Question: at which share of Se replaced by P does the density of LaSe (rock salt) reach 5.26 g/cm³, within 0.07 g/cm³? Answered with PBEsol calculations in VASP. The available settings are 0, 25, 50, 75 and 100 %, and no runs can be made at other values.

First run at 25 %: 6.32 g/cm³.

The value is above the target, and the direction is not yet known. Second run at 75 % gives 5.64 g/cm³.

Not far enough yet. 100 %, further on, yields 5.29 g/cm³.

This is within the tolerance, so the search ends.